Using GPAW 26.7.0 with PBE, we search for the pressure at which CaHfAl2O6 (Imm2) has an effective electron mass of 1.104 mₑ, to within 0.004 mₑ. Runs can be done at 0, 4, 8 and 12 GPa, but not at any setting in between or beyond.

The first run, at 4 GPa, gives 1.134 mₑ.

That is too high, and one run does not show which way to go, so a second run is made at 0 GPa. It gives 1.168 mₑ.

A straight line through the last two runs reaches the target at about 7.5 GPa. The nearest available setting is 8 GPa, which gives 1.106 mₑ.

This lies within the tolerance, and we stop here after three runs.